A crystal with a given density among crystals that contain copper

This section looks for a density of 9.1 g/cm³ among 9 crystals that contain copper, with a tolerance of 0.3 g/cm³. Calculations use PBEsol in the unnamed plane-wave code and are done one by one. The table below gives the known mean atomic mass for each candidate.

| candidate | structure | mean atomic mass (u) |
|---|---|---|
| ZrAl4Cu | Cmme | 44 |
| ZrCu | Cm | 77 |
| Cs2CuBiCl6 | Fm-3m | 75 |
| CuW | Pmma | 124 |
| AlCuPt | P3m1 | 95 |
| NaCuSi | P6_3/mmc | 38 |
| InCuSeS | Pmm2 | 72 |
| MgCuSn | half-Heusler | 69 |
| Cu2AuPd6Sn3 | Pmmm | 110 |

Among crystals that contain copper, earlier results link a higher mean atomic mass to a higher density in most cases. We use this to choose.

1. ZrCu is calculated first. The density is 7.6 g/cm³.
2. This is too low. A crystal with a higher mean atomic mass is next: Cu2AuPd6Sn3, with 110 u. It gives 11.7 g/cm³.
3. Drawing a straight line through the last two results gives a mean atomic mass near 89 u. Next is AlCuPt, with 95 u. It gives 11.4 g/cm³.

The search stopped after three runs. According to the results and the search rule, the wanted mean atomic mass lies between 77 u and 95 u. No untried candidate has a mean atomic mass in this range. The closest result was 7.6 g/cm³, for ZrCu.